**Screening crystals with the cubic Laves structure by maximum atomic spin moment**

The question was which of 12 crystals with the cubic Laves structure has a maximum atomic spin moment of 1.81 μB, within 0.20 μB. I calculated the maximum atomic spin moment one candidate at a time with PBEsol in VASP.

Here is the volume per atom for each candidate, taken from earlier calculations:

```
candidate  volume per atom (Å³)
GdAl2                      20.0
Li2Eu                      26.6
HfFe2                      13.5
AlFe2                      11.9
LuMn2                      14.4
GdFe2                      15.1
YFe2                       15.0
ZrMn2                      13.8
GdMg2                      25.6
SrCo2                      16.4
YCo2                       14.6
GdNi2                      14.8
```

The guide here was a trend from earlier results for crystals with the cubic Laves structure, in which a larger volume per atom mostly comes with a larger maximum atomic spin moment.

The first candidate was GdAl2, and its maximum atomic spin moment came out as 6.92 μB. With the result too high, AlFe2 came next because of its smaller volume per atom (11.9 Å³). It gave 1.57 μB. Drawing a straight line through the last two points suggests a volume per atom of roughly 12.3 Å³. The closest remaining candidate is HfFe2, at 13.5 Å³, which gave 1.72 μB. Since this is within the tolerance, this crystal is the answer, found after three runs.